**A crystal among crystals of space group C2 that contain tellurium with the target effective hole mass**

Here is how I searched 8 crystals of space group C2 that contain tellurium for an effective hole mass of 0.27 mₑ, to within 0.01 mₑ. Each candidate was calculated separately with r2SCAN in GPAW. The table below lists the minimum direct gap of each candidate, which I took from earlier calculations.

```
candidate	minimum direct gap (eV)
Cd4Hg2Te4SeS	0.51
AlGaCu2Te2Se2	0.87
Zn4Hg2Te4SeS	0.70
AlInCdTe2S2	1.59
Al2GaIn5Te8	0.99
Ga3In5Te8	0.67
AlInHgTe2S2	1.20
Li2Ga2TeSe3	2.50
```

Earlier results for crystals of space group C2 that contain tellurium show that those with a larger minimum direct gap mostly have a larger effective hole mass, so I used that to guide my choice.

The first candidate was Cd4Hg2Te4SeS. Its effective hole mass is 0.15 mₑ.

That was too low. I tried Al2GaIn5Te8 next, with a minimum direct gap of 0.99 eV, which is larger, and found 0.29 mₑ.

A linear estimate from the two latest results gives a minimum direct gap near 0.92 eV. I picked AlGaCu2Te2Se2, whose minimum direct gap of 0.87 eV is closest, and found 0.27 mₑ.

So this is the crystal I was looking for, and I stopped after three runs.